The task is to find, among 10 crystals of three elements, one with a Debye temperature of 563.2 K, give or take 10.0 K. Each candidate is calculated in turn with PET-OMat-S in UPET.

Earlier calculations already give the mean nearest-neighbour distance of each candidate. The table below lists them.

| candidate | structure | mean nearest-neighbour distance (Å) |
|---|---|---|
| Mn4BC | Pbcm | 2.09 |
| Al4AsP3 | P-43m | 2.40 |
| Ti2Al5Ag | P2 | 2.77 |
| CdNi3N | Pm-3m | 2.09 |
| FeRu6Sb | P4/mmm | 2.64 |
| CoNiPt2 | I-4m2 | 2.64 |
| In3Sb2P | P3m1 | 2.73 |
| ZrHfNi6 | P-6m2 | 2.53 |
| Cd5PbS6 | Cm | 2.59 |
| TiCrH | Amm2 | 1.84 |

Past calculations on crystals of three elements point to a trend. A larger mean nearest-neighbour distance mostly comes with a lower Debye temperature. This guides the choice of candidates.

The first calculation is for CdNi3N. It yields 403.3 K.

That is too low, so the next candidate should have a smaller mean nearest-neighbour distance. The choice is TiCrH, whose mean nearest-neighbour distance is 1.84 Å. It gives 559.1 K.

That result is close enough to the target of 563.2 K. The search ends with this crystal.